**Locating a target mean nearest-neighbour distance for Mg2HgTe2Se (P3m1) by scanning the biaxial strain in the (0001) plane**

For Mg2HgTe2Se (P3m1), the biaxial strain in the (0001) plane giving a mean nearest-neighbour distance of 2.6669 Å within 0.0010 Å is sought through PET-OMAD-S+D3(BJ) calculations in UPET 0.3.1. The accessible settings are limited to -1.2, 0, +1.2 and +2.4 %.

The first run, at 0 %, gives 2.6592 Å.

Physical reasoning sets the next step: stretching a crystal usually moves its atoms apart. As the value is too low, the search continues at +2.4 % and obtains 2.6767 Å.

From a straight line through the two latest results, the target lies near +1.1 %. We use +1.2 %, the closest setting, and obtain 2.6668 Å.

This value is within the tolerance, and the search stops here after three runs.